# Searching crystals of three elements for a chosen elastic constant C12

Among 15 crystals of three elements, we look for one with an elastic constant C12 of 26.70 GPa, within 5.00 GPa. The elastic constant C12 is calculated with PET-OMAD-S+D3(BJ) using UPET, for one candidate after another.

For each candidate, the volume per atom is known from earlier calculations:

| candidate | structure | volume per atom (Å³) |
|---|---|---|
| InCuTe2 | I-42d | 28.636 |
| GaB5N6 | P-62m | 9.358 |
| SiSnC2 | P3m1 | 12.831 |
| Zn5Te3Se2 | I-4m2 | 24.799 |
| Al4InP5 | R3m | 20.841 |
| Mg4CdS5 | I-4m2 | 22.291 |
| AlB5P6 | P-6m2 | 16.424 |
| Sb2Te2S | R3m | 26.970 |
| BaHfS3 | P4mm | 23.511 |
| LiGaSe2 | P-3m1 | 18.007 |
| ZnSiN2 | P3m1 | 10.255 |
| TiSi3C4 | P3m1 | 10.777 |
| Ga5In2P7 | R3m | 20.983 |
| ZnCdSe2 | P3m1 | 24.371 |
| YSc2N3 | P-3m1 | 11.872 |

Earlier results for crystals of three elements show that those with a larger volume per atom mostly have a lower elastic constant C12, and this guides the choice of candidates. First we calculate TiSi3C4 and obtain 109.91 GPa. This is above the target. A larger volume per atom should help. LiGaSe2 has a volume per atom of 18.007 Å³, and its result is 52.39 GPa. A linear estimate from the two most recent results suggests a volume per atom of roughly 21.236 Å³. The closest candidate left is Ga5In2P7, at 20.983 Å³, which yields 51.68 GPa. This is too high, so a crystal with a larger volume per atom comes next: BaHfS3, with 23.511 Å³. It gives 32.66 GPa. Joining the last two results with a straight line points to a volume per atom near 24.303 Å³. The closest remaining candidate is ZnCdSe2, at 24.371 Å³, which yields 48.12 GPa. The result for ZnCdSe2 moved away from the target, against the rule of thumb. So the volume per atom is not all that counts. The search continues. Since the result is above the target, the next candidate should have a larger volume per atom. We pick Sb2Te2S (26.970 Å³), which gives 31.58 GPa. So the answer is Sb2Te2S, with a value of 31.58 GPa. The search needed six runs.